**Search among crystals of space group Cmmm for a given bulk modulus**

The question is which of 9 crystals of space group Cmmm reaches a bulk modulus of 186.4 GPa to within 3.0 GPa. Candidates are calculated one after another with r2SCAN in GPAW. The table below lists the formation energy of each candidate, taken from earlier calculations.

| candidate | formation energy (eV/atom) |
|---|---|
| NbAl6W | -0.3109 |
| AlW | -0.0137 |
| NbAl6Mo | -0.3963 |
| NbAl | -0.3595 |
| WMo | -0.0007 |
| TaSi | -0.2230 |
| NbSi | -0.3351 |
| TiSi | -0.5305 |
| TiMo | -0.0717 |

Among crystals of space group Cmmm, earlier calculations indicate that a higher formation energy usually goes with a higher bulk modulus, and the search is guided accordingly.

1. First to be calculated is WMo, with 291.3 GPa.
2. Above target. Next: NbAl6Mo, lower formation energy (-0.3963 eV/atom). Result: 143.9 GPa.
3. On a linear estimate the target corresponds to a formation energy of about -0.2822 eV/atom. Among those left, NbAl6W lies closest with -0.3109 eV/atom. Its result is 148.5 GPa.
4. Since the value lies below the target, TaSi is chosen for its higher formation energy of -0.2230 eV/atom. Its result is 188.1 GPa.

This crystal meets the target of 186.4 GPa, which concludes the search after four runs.